### Finding the biaxial strain in the (111) plane at which LiHgP (half-Heusler) has a given density

The task is to find the biaxial strain in the (111) plane at which LiHgP (half-Heusler) has a density of 7.131 g/cm³. A deviation of 0.020 g/cm³ is allowed. Each run is a calculation with PET-MAD-S 1.6+D3(BJ), done in UPET. A calculation is possible at 0, +1, +2 and +3 %, but at no other setting.

The first run is at +1 %. It gives 7.016 g/cm³.

The value so far is too low. We know that stretching a crystal usually lowers its density. So the next setting is 0 %, on the side this points to. It gives 7.119 g/cm³. The target of 7.131 g/cm³ is reached within the tolerance. The search ends after two runs.